Screening crystals of space group Pm for a wanted volume per atom

Which of these 14 crystals of space group Pm has a volume per atom of 27.793 Å³, give or take 0.500 Å³? We go through them one by one, computing the volume per atom with GFN1-xTB in tblite. Each candidate's mean atomic mass is already available, as listed here:

| candidate | mean atomic mass (u) |
|---|---|
| Si3Ge2PbC2 | 58 |
| ZrHfSi4N8 | 35 |
| Al4SbAsP2 | 46 |
| Al2Ga2AsP3 | 45 |
| Si4Ge11Sn | 64 |
| Ge8Sn3C | 79 |
| Ga3SbN4 | 48 |
| B2AsN | 28 |
| ZrMoS5 | 50 |
| AlGa5As6 | 69 |
| HfSi4PbN8 | 44 |
| In4As3P | 89 |
| NbMo3Se2S6 | 61 |
| Al4Ga3InAs2P6 | 48 |

Among earlier results for crystals of space group Pm, those with a higher mean atomic mass mostly have a larger volume per atom, so that is what guides the choice here.

First up is HfSi4PbN8, which gives 12.861 Å³. We're below the target, so we pick In4As3P, whose mean atomic mass of 89 u is higher. That gives 27.632 Å³. This is the one we wanted, and the search ends after two runs.